The goal is a mean nearest-neighbour distance of 2.0279 Å for LiCrO2 (R-3m), within 0.0005 Å. We look for the strain along [0001] under uniaxial stress that gives it. The runs use r2SCAN in VASP 6.6.1. The catch is that runs exist for -1.6, -0.8, 0, +0.8 and +1.6 % and for nothing in between.

We start at 0 %. The result is 2.0328 Å. Right now we are too high. From physics, stretching a crystal usually moves its atoms apart. So the next run should use -0.8 %. That run gives 2.0303 Å. Use the last two points for a linear estimate. That gives about -1.57 %. The available setting nearest to it is -1.6 %, with 2.0278 Å. That is close enough to the target. The search took three runs.

All the runs are collected in the table that follows. The order is the order in which they were made.

| strain (%) | mean nearest-neighbour distance (Å) |
|---|---|
| 0 | 2.0328 |
| -0.8 | 2.0303 |
| -1.6 | 2.0278 |